## The pressure at which CdTe (zinc blende) reaches the wanted minimum direct gap

Our aim was to tune the pressure until the minimum direct gap of CdTe (zinc blende) came within 0.02 eV of 0.80 eV. All runs were done in PySCF 2.15.1 with WC. Before these calculations, the crystal structures had been relaxed with PBEsol. Our choice was restricted to the settings we could actually run, which were 0, 1.5, 3 and 6 GPa.

The first run, at 6 GPa, gives 1.08 eV. The value from the first run, at the extreme setting, was too high. With only one direction left to go, we moved on to 1.5 GPa. This run gave 0.80 eV. That is within the tolerance, so the search stops here.